Finding the pressure that gives MnFe3CoNi3 (Pmm2) the wanted lattice parameter a

The question here is at which pressure the lattice parameter a of MnFe3CoNi3 (Pmm2) reaches 4.010 Å, within 0.004 Å. I answer it with calculations using MACE-MPA-0 in MACE. The calculations can be set up at 0, 3, 6 and 9 GPa, and at no other settings.

At 0 GPa the result is 4.059 Å.

So far the result is too high. It is known that pressure usually shortens the lattice parameters. That points to 6 GPa as the next setting, and it gives 4.011 Å.

The target of 4.010 Å is now met within the tolerance, so the search ends after two runs.